One at a time, candidates from 8 films that contain silicon are calculated with PBE+D3(BJ) in GPAW 26.7.0, until one shows an ionisation energy of 5.910 eV within 0.100 eV. The calculations start from structures that had already been relaxed with PBEsol. Earlier calculations give the band gap of each candidate, as listed below.

```
candidate         crystal structure                    film  band gap (eV)
SiGe2Sn(11-20)                  R3m         6.2 Å, H-capped          1.383
Mg2Si(110)             antifluorite                   8.9 Å          0.511
MgSiN2(110)                   I-42d                   9.8 Å          2.665
Si3N4(0001)                  P6_3/m                   5.8 Å          2.337
SiCO4(110)                   C222_1                   4.4 Å          6.592
CdSiP2(11-20)                   R3m                   7.8 Å          0.527
SiGeO4(001)                  P2_1/c                   4.7 Å          4.344
Si15Sb2N18(0001)                  –  7 Å, Sb at the surface          1.531
```

Earlier results for films that contain silicon show that those with a larger band gap mostly have a higher ionisation energy. This guides the choice of the next candidate.

1. The search starts with CdSiP2(11-20), whose ionisation energy comes out as 5.145 eV.
2. To bring the value up, a crystal with a larger band gap is chosen: Si15Sb2N18(0001), at 1.531 eV. It gives 5.221 eV.
3. Since the value is too low, the search turns to a larger band gap, choosing Si3N4(0001) (2.337 eV). It gives 5.961 eV.

The result for Si3N4(0001), 5.961 eV, meets the target, ending the search after three runs.